The shear modulus of crystals that contain silicon and the closest match to a target

Of 17 crystals that contain silicon, one is sought whose shear modulus comes to 126.4 GPa, within 3.0 GPa. Each candidate is calculated in turn with SevenNet-l3i5 in SevenNet. The table gives the volume per atom of the candidates, known from earlier calculations.

```
candidate	structure	volume per atom (Å³)
YCu2SiGe	I4mm	16.406
ZrTiSi2	Pmc2_1	16.554
Zr2HfSiO8	P2/m	11.831
Si7Ge2Sn2C	Cm	21.033
OsSi	P2_13	13.793
Co2Pt3Si10	I4/mmm	14.698
Ta6Si2B	P-62m	15.709
Hf2NiPtSi2	P2_1/m	15.487
LaSiGe	I-4m2	23.081
CoIrSiGe	P2_1	13.414
CdSiSbAs	I2_12_12_1	27.965
FeNiRu2Si8	R3m	13.907
HfSiGe2O8	P2/m	9.961
Ni5SiAs	P4/mmm	12.015
SiCO4	F-43m	13.489
Pd2PtIrSi4	Pm	15.021
SnSiO3	P2/c	13.995
```

Earlier results for crystals that contain silicon show that those with a larger volume per atom mostly have a lower shear modulus. This guides the choice among the candidates.

The calculation for CoIrSiGe comes first and yields 45.6 GPa.

Since the value lies below the target, Zr2HfSiO8 is chosen next for its smaller volume per atom of 11.831 Å³. It yields 88.2 GPa.

A straight line through the last two results puts the target at a volume per atom of about 10.412 Å³. Of the crystals left, HfSiGe2O8 comes nearest (9.961 Å³) and gives 127.7 GPa.

This is the crystal that was looked for, and the search stops here.